The question is which share of Si replaced by Ga brings the lattice parameter c of CoNi2PtSi4 (Pm) to 5.928 Å, within 0.007 Å. It is answered with PET-OMat-S in UPET. The data set covers 0, 6.25, 12.5 and 25 % and no other settings.

The first run, at 0 %, gives 5.856 Å. At the end setting of the first run, the value was too low. So the search can only move one way. 6.25 % comes next, with a result of 5.896 Å. A linear estimate from the last two runs gives about 11.2 %. We run at the nearest setting, 12.5 %, and get 5.931 Å. The result is within the tolerance, so no further run is needed.